# Choosing among crystals with the cubic perovskite structure by their longitudinal speeds of sound

Among 9 crystals with the cubic perovskite structure, we look for one with a longitudinal speed of sound within 0.100 km/s of 7.342 km/s. Calculations with PBEsol in VASP 6.6.1 are run for one candidate at a time.

We already know the mean atomic mass of each candidate. The values are these:

```
candidate	mean atomic mass (u)
LaAlSe3	80.6
LuGaO3	58.5
SrPbO3	68.6
SrZrO3	45.4
SrMnO3	38.1
SrTaO3	63.3
KTaSe3	91.4
LaCuO3	50.1
CsSrF3	55.5
```

For crystals with the cubic perovskite structure, earlier results show that mean atomic mass and longitudinal speed of sound mostly move in opposite directions: a higher mean atomic mass usually means a lower longitudinal speed of sound. The choice follows from this.

1. The first candidate is SrMnO3, with a longitudinal speed of sound of 7.639 km/s.
2. This is too high, so the next candidate should have a higher mean atomic mass: SrZrO3, with 45.4 u. It gives 7.385 km/s.

Its value matches the target of 7.342 km/s within the tolerance, and the search stops after two runs.